At what biaxial strain in the (0001) plane does the volume per atom of Al3Ga3SbAs5 (P3m1) reach 23.9 Å³ within 0.1 Å³? Runs with PET-OMat-S in UPET 0.3.1 settle this. Calculations are available only at -2, -1, 0, +1 and +2 %, so the answer must be chosen from these settings.

Starting at 0 % gives 24.6 Å³. The value so far is too high. Since stretching a crystal usually gives it more volume, the next run uses -1 %, which gives 24.3 Å³. The last two points, joined by a straight line, meet the target at roughly -2.3 %. The closest available setting is -2 %, with a result of 23.9 Å³. This agrees with the target of 23.9 Å³ within the tolerance, so the search ends after three runs.